The aim is to find, among 10 films that contain indium, one with a surface energy of 0.666 J/m² within 0.020 J/m². Candidates are calculated one by one using PET-OMat-S in UPET. The mean nearest-neighbour distance of each candidate is known from earlier calculations and is listed below.

```
candidate           crystal structure    film  mean nearest-neighbour distance (Å)
GaInAsN(11-20)                    R3m   5.7 Å                                 2.10
In5Sb3As2(11-20)                  R3m   4.5 Å                                 2.73
InNiAuSn(11-20)                  P3m1   4.1 Å                                 2.56
In3Sb2As(100)                   I-4m2   4.6 Å                                 2.74
Li2InNi(110)                    F-43m   6.5 Å                                 2.59
InMoO4(010)                      Cmmm  10.2 Å                                 2.01
Ga2InBi3(100)                   I-4m2   9.3 Å                                 2.83
AlInAsP(11-20)                    R3m   6.1 Å                                 2.43
Al2In3Sb4As(11-20)                R3m   4.4 Å                                 2.66
Ga2InP3(11-20)                   P3m1   3.9 Å                                 2.35
```

Among films that contain indium, a larger mean nearest-neighbour distance has mostly gone with a lower surface energy in earlier results. The search uses this to decide which candidate to try.

1. We begin with Ga2InP3(11-20), which gives 0.501 J/m².
2. Since the value is too low, GaInAsN(11-20) is tried next because of its smaller mean nearest-neighbour distance of 2.10 Å. Its result is 0.658 J/m².

This crystal meets the target of 0.666 J/m², which concludes the search after two runs.